# The pressure at which MoTeO6 (P4/mbm) reaches a target lattice parameter c

We search for the pressure that sets the lattice parameter c of MoTeO6 (P4/mbm) to 7.46 Å within 0.01 Å. Each run uses r2SCAN in VASP. Calculations are available only at 0, 5, 10, 15 and 20 GPa.

At 0 GPa, the first calculation yields 7.56 Å. The result to date is too high. The next step follows from the fact that pressure usually shortens the lattice parameters. Setting 5 GPa gives 7.51 Å.

We draw a straight line through the last two results. It reaches the target at about 10.0 GPa. At 10 GPa, the nearest option, we obtain 7.46 Å. The target, 7.46 Å, is thus met within the tolerance. In total the search took three runs.